# A target effective electron mass among crystals of space group R3m

Which of 12 crystals of space group R3m has an effective electron mass of 0.22 mₑ, within 0.01 mₑ? We answer this one candidate at a time. Each calculation uses PBE in SIESTA 5.4.2. Each candidate's minimum direct gap was calculated before. The values are listed here.

| candidate | minimum direct gap (eV) |
|---|---|
| Hg2Pb2SeS3 | 1.04 |
| Si4GeSnN8 | 2.17 |
| Zn5Te3Se2 | 0.70 |
| MgZn2In2O6 | 0.95 |
| Al5Sb2As2P | 0.55 |
| Al4Sb2AsP | 0.45 |
| Al5In2P7 | 1.80 |
| Mg5TeSeS3 | 1.24 |
| ZnAlInO4 | 1.84 |
| Y3Sc3InN7 | 1.00 |
| K4ZnBiAs | 0.55 |
| MgZn4O5 | 1.11 |

For crystals of space group R3m, minimum direct gaps and effective electron masses mostly rise together in earlier results. So a larger minimum direct gap points to a larger effective electron mass. The choice follows this rule.

We start with Al4Sb2AsP. The result is 0.17 mₑ.

The result lies below the target. So we move to a larger minimum direct gap. Zn5Te3Se2, with 0.70 eV, gives 0.09 mₑ.

This result of Zn5Te3Se2 runs against the guide. So the minimum direct gap is not the only thing that counts. We go on with the search. To bring the value up, a crystal with a larger minimum direct gap is needed. Al5In2P7, with a minimum direct gap of 1.80 eV, gives 0.36 mₑ.

Draw a straight line through the last two points. It meets the target near a minimum direct gap of 1.23 eV. Mg5TeSeS3 is closest, at 1.24 eV, and yields 0.23 mₑ.

This crystal meets the target of 0.22 mₑ. The search stops here.